The target is a minimum direct gap of 0.452 eV for Ga4Se3S (P3m1), to within 0.040 eV. The setting varied is biaxial strain in the (0001) plane, and each run uses optB86b-vdW in VASP. The geometries used here come from an earlier relaxation with PBE+D3(BJ). Calculations are available only at the following settings: -2, -1, 0, +1 and +2 %.

The first run, at 0 %, gives 0.833 eV.

This is too high. A single run does not show which way to go, so a second run is made at -2 %. It gives 1.298 eV.

The last two runs, joined by a straight line, point to roughly +1.6 %. +2 % is the closest setting available and yields 0.427 eV.

With that, the result lies within the tolerance, and the search stops after three runs.